At which thickness of a film with (0001) faces does Ru (hcp) have a density of states near the Fermi level of 1.39 states/eV per atom, to within 0.02 states/eV per atom? We address this with PBE calculations in Quantum ESPRESSO. Only the settings 4.3, 8.6, 12.9 and 17.2 Å were available for the runs.

The first run, at 17.2 Å, gives 1.02 states/eV per atom.

Since the first setting lies at one end of the range, a result that is too low leaves only one side open. The search moves to 8.6 Å. This run gives 1.26 states/eV per atom.

The direction was right, but the step was too small. A run at 4.3 Å goes further and yields 1.39 states/eV per atom.

This is close enough to the target value of 1.39 states/eV per atom. The search therefore ends.